Starting from 9 crystals of space group Cmcm, candidates were calculated one by one with PBEsol in CP2K to find one with a density of states near the Fermi level of 0.361 states/eV per atom, within 0.020 states/eV per atom. The structures used here had first been relaxed with PBE. Each candidate's mean atomic mass was known beforehand, as listed here.

```
candidate,mean atomic mass (u)
ZrSiH3,24.47
ZrVH3,29.04
RhRu3,101.53
HfVH3,46.49
ZrPbH3,60.29
VSnH3,34.54
Re3B,142.36
ZrSbH3,43.20
ZrGeH3,33.38
```

Among crystals of space group Cmcm, a higher mean atomic mass mostly went with a higher density of states near the Fermi level in earlier results, and the search made use of this. The search started from ZrSiH3, which gave 0.164 states/eV per atom. Since the value was too low, HfVH3 was calculated next, as its mean atomic mass of 46.49 u was higher. The result was 0.521 states/eV per atom. The straight line through the two latest results met the target at a mean atomic mass of about 36.62 u, and VSnH3, at 34.54 u, was the nearest candidate left. It gave 0.351 states/eV per atom. The value was within the tolerance, so this crystal was taken as the result of the search.